## A crystal with the wanted formation energy among crystals that contain germanium

Which of 9 crystals that contain germanium reaches a formation energy of −0.334 eV/atom, within 0.020 eV/atom? We compute candidates one by one using MACE-MPA-0 in MACE 0.3.16. The mean nearest-neighbour distances of the candidates come from earlier calculations and are listed below.

| candidate | structure | mean nearest-neighbour distance (Å) |
|---|---|---|
| Si3Ge5Sn2 | I-4m2 | 2.473 |
| Zn4SiGe2SnN8 | P1 | 1.898 |
| GePb2C | P-4m2 | 2.464 |
| Si2GeN4 | Imma | 1.834 |
| BeCoNiGe | F-43m | 2.387 |
| Cd3Ge3Te5S | Pmmm | 2.942 |
| SiGe7Sn2 | Cm | 2.485 |
| WSiGe | P3_212 | 2.604 |
| Mn6GeSnC2 | P4/mmm | 2.108 |

Within crystals that contain germanium, earlier results show that a larger mean nearest-neighbour distance mostly means a higher formation energy. The search relies on this rule for these crystals only.

The calculation for Si2GeN4, our first pick, gives −0.625 eV/atom.

We need a higher value and turn to Mn6GeSnC2, with a larger mean nearest-neighbour distance of 2.108 Å. It returns −0.128 eV/atom.

Linear estimate: a mean nearest-neighbour distance of about 1.994 Å. Nearest remaining candidate: Zn4SiGe2SnN8 (1.898 Å). Result: −0.325 eV/atom.

The result meets the target of −0.334 eV/atom, so this crystal is the answer.